For Ti7Nb2 (P-6m2), the strain along [0001] under uniaxial stress giving a uniaxial stress of -1.50 GPa, to within 0.30 GPa, was sought through a series of calculations with PBE in VASP. The available settings were limited to -1.6, -0.8, +0.8 and +1.6 %, and no runs were made at other values.

Starting at +1.6 %, the calculation returned 3.09 GPa. +0.8 % was tried next and gave 1.57 GPa. It had been chosen because the value was too high and because more stretching needs more tensile stress.

A straight line through the last two runs reached the target at about -0.82 %. The nearest available setting, -0.8 %, gave -1.64 GPa. This was within the tolerance, and the search ended.